Tuning the net spin moment per atom of Fe3CoB2 (Fmm2) by thickness of a film with (110) faces

At what thickness of a film with (110) faces does the net spin moment per atom of Fe3CoB2 (Fmm2) equal 1.08 μB to within 0.01 μB? This is determined by LDA calculations in the unnamed plane-wave code. Runs can be performed at 3.5, 5.3, 7 and 8.8 Å, and at no other setting.

The first run, at 3.5 Å, gives 1.15 μB.
An extreme setting was used first and gave a value above the target. The search is thus confined to the settings on the opposite side, of which 5.3 Å is taken next. It yields 1.08 μB.
At 5.3 Å, with 1.08 μB, the target of 1.08 μB is met after two runs.